To determine the biaxial strain in the (0001) plane that gives BaAlSiH (P3m1) a mean nearest-neighbour distance of 2.137 Å (within 0.001 Å), I performed calculations with PET-MAD-S 1.6 in UPET 0.3.1. The available data are limited to the settings -1, -0.5, 0, +0.5 and +1 %.

A first calculation at 0 % yields 2.141 Å.
It is known that stretching a crystal usually moves its atoms apart. With the current value too high, this points me towards -1 %, where the result is 2.132 Å.
A linear estimate from the last two results places the target near -0.44 %. I therefore ran at -0.5 %, the closest setting available, which gives 2.137 Å.
This meets the target of 2.137 Å within the tolerance, which concludes the search.